**Finding a target band gap among crystals that contain zinc**

The aim is to find, among 11 crystals that contain zinc, one with a band gap of 1.062 eV, to within 0.100 eV. Candidates are calculated one after another with HSEsol, using VASP. Before these calculations, the structures had been relaxed with PBEsol. The table below gives the known mean atomic mass of each candidate.

| candidate | structure | mean atomic mass (u) |
|---|---|---|
| ZnCdO2 | P-4m2 | 52.4 |
| HgZnTe2 | P-4m2 | 130.3 |
| Zn3CdO4 | P3m1 | 46.6 |
| KZnAs | P6_3/mmc | 59.8 |
| MgZnS2 | P3m1 | 38.5 |
| Zn4SeS3 | P-43m | 54.6 |
| Zn3SeS2 | R3m | 56.5 |
| NaZnAs | P4/nmm | 54.4 |
| MgZn6CdO8 | Cm | 41.1 |
| MgSc2ZnAl2O8 | Imm2 | 25.8 |
| BaZn2P2 | P-3m1 | 66.0 |

Among crystals that contain zinc, a higher mean atomic mass has mostly gone with a smaller band gap in earlier results. The search uses this to pick candidates.

First calculated: MgSc2ZnAl2O8, giving 5.485 eV. Since the value lies above the target, we take HgZnTe2, whose mean atomic mass is higher at 130.3 u. Its result is 0.831 eV. The value falls short, so the next choice is BaZn2P2, with a lower mean atomic mass of 66.0 u. It comes out at 1.114 eV. Since this lies within the tolerance, the search ends with this crystal.